Screening crystals of space group R-3m by minimum optical phonon frequency

We have 10 crystals of space group R-3m and want one whose minimum optical phonon frequency is 65.95 cm⁻¹, give or take 4.00 cm⁻¹. We calculate the minimum optical phonon frequency for one candidate after another with PET-OMAD-S in UPET.

For each candidate, the mean atomic mass is already known. Here it is:

```
candidate,mean atomic mass (u)
Ba2PI,108.13
Ca2PBr,47.76
LuOF,69.99
Y4Se3,84.65
Ca4Au2PbBi,121.30
K4CdP2,47.25
Ti3VC2N2,30.82
K4PBr,44.54
Nb3Ru2N5,55.09
Al4SiC2,22.86
```

Among crystals of space group R-3m, a higher mean atomic mass mostly goes with a lower minimum optical phonon frequency, judging by earlier results. That guides our choice here.

1. First up is Ba2PI. It comes out at 53.21 cm⁻¹.
2. That is too low, so we pick a crystal with a lower mean atomic mass: Y4Se3, at 84.65 u, which gives 65.46 cm⁻¹.

This crystal fits 65.95 cm⁻¹, and the search ends here after two runs.